Biaxial strain in the (0001) plane as a means to set the volume per atom of Co3Rh3Ru2 (P3m1)

This section finds the biaxial strain in the (0001) plane at which Co3Rh3Ru2 (P3m1) has a volume per atom of 13.19 Å³, within 0.03 Å³. The runs use PET-OMat-S in UPET. The available runs are limited to 0, +1, +2 and +3 %.

At 0 %, the first run gives 13.00 Å³.

The next run uses +1 % and gives 13.19 Å³. This choice follows from the last result, which was too low, and from the fact that stretching a crystal usually gives it more volume.

The result is close enough to the target. The search took two runs.